Searching among crystals that contain gold for a set value of Fermi velocity

The question is which of 12 crystals that contain gold has a Fermi velocity of 8.16 ×10⁵ m/s, within 0.30 ×10⁵ m/s. The Fermi velocity is calculated one candidate at a time with PBEsol in GPAW. The geometries used here come from an earlier relaxation with PBE.

The following table gives the mean atomic mass of all candidates. These values were available before the search.

```
candidate           mean atomic mass (u)
AuPd (R-3m)                       151.69
Mn2Au (I4/mmm)                    102.28
InAuSn2 (P-3m1)                   137.30
AuSn (NiAs type)                  157.84
Mn2NiAu (P4/mmm)                   91.38
InCuAu2 (P4/mmm)                  143.08
AlNiAu (I-4m2)                     94.21
AgAuSn2 (P-3m1)                   135.56
Au3Pd (Cu3Au type)                174.33
TiAu (Pmma)                       122.42
CrAuTe2 (P-3m1)                   126.04
AuSbS2 (R-3m)                      95.71
```

For crystals that contain gold, earlier results link the mean atomic mass and the Fermi velocity. Where the mean atomic mass is higher, the Fermi velocity is mostly higher. This guides the selection. First, Mn2NiAu is calculated. The result is 4.35 ×10⁵ m/s. The result falls short of the target. So we choose CrAuTe2, whose mean atomic mass is higher at 126.04 u. Its result is 5.20 ×10⁵ m/s. This is too low. A crystal with a higher mean atomic mass is next: AuPd, with 151.69 u. It gives 4.90 ×10⁵ m/s. The result for AuPd moved away from the target, against the rule of thumb. So mean atomic mass is not all that counts. With the result below the target, we continue with Au3Pd, whose mean atomic mass is higher at 174.33 u. It gives 8.02 ×10⁵ m/s. This crystal fulfils the target of 8.16 ×10⁵ m/s. The search is complete.